Screening crystals of four elements by formation energy

Which of 14 crystals of four elements has a formation energy of −1.7651 eV/atom, within 0.0500 eV/atom? We calculate the formation energy for one candidate at a time, using PBE in Quantum ESPRESSO 7.5. The mean atomic mass is already known for every candidate. It is listed below.

```
candidate            mean atomic mass (u)
Na2ZrWS4 (P-6m2)                       56
Cd6TeSe4S (P3m1)                       96
YAlIn2N4 (P3m1)                        50
ScGaPN (I-4m2)                         40
Sc4AlGa3N8 (Pm)                        33
Al4In4P7N (Cm)                         50
YSc2AlN4 (R3m)                         33
Co2PtRuSi8 (P4/mmm)                    53
InSbAsP (Pmm2)                         86
NiPtSiGe (P2_1)                        89
Mg2Zn2AgAu (P-6m2)                     81
Mg2ZnGeO4 (R3m)                        31
HfTi2NbN4 (P2/m)                       53
Ga3In3SbP5 (Pm)                        69
```

We can make use of earlier results for crystals of four elements. In those, the mean atomic mass and the formation energy mostly rise together, so a higher mean atomic mass points to a higher formation energy.

The first candidate is Cd6TeSe4S, which gives −0.5774 eV/atom. Too high. To bring the value down, we move to a lower mean atomic mass. The next candidate is YAlIn2N4 with 50 u, and it gives −0.5636 eV/atom. The result for YAlIn2N4 moved away from the target, against the rule of thumb. So the mean atomic mass is not all that matters. The search goes on. We are above the target, so the next crystal should have a lower mean atomic mass. Mg2ZnGeO4 fits, with 31 u, and gives −1.7801 eV/atom. The calculation for Mg2ZnGeO4 gives −1.7801 eV/atom, which is close enough. This is the answer.